The task is to determine the pressure that brings the density of Sb (R-3m) to 6.99 g/cm³ ± 0.01 g/cm³, by calculations with PBEsol in GPAW 26.7.0. Runs can be performed at 0, 0.5, 1 and 2 GPa and at no other settings.

The search begins at 0 GPa, which gives 6.84 g/cm³.

The value so far is too low. Since pressure raises the density, the next setting is 0.5 GPa. It gives 6.92 g/cm³.

A straight line through the last two runs reaches the target at about 0.94 GPa. The nearest available setting is 1 GPa, which gives 6.99 g/cm³.

With the target at 6.99 g/cm³, the result falls within the tolerance. The search therefore stops.